Which share of Cl replaced by Br gives CdCl2 (R-3m) the mean nearest-neighbour distance we want

The task is to find the share of Cl replaced by Br at which CdCl2 (R-3m) has a mean nearest-neighbour distance of 2.651 Å, within 0.007 Å. I use PBE+D3(BJ) calculations in the unnamed code for it. I can run the calculations at 0, 33.3, 50, 83.3 and 100 % and at no other settings.

At 33.3 %, the first run comes out at 2.678 Å.

The value lies above the target. To find the direction, I add a run at 83.3 %, which gives 2.739 Å.

Going by a straight line through the last two points, the target lies at about 11 %. So I take 0 %, the nearest setting, which gives 2.652 Å.

So 0 % does it, with 2.652 Å, after three runs.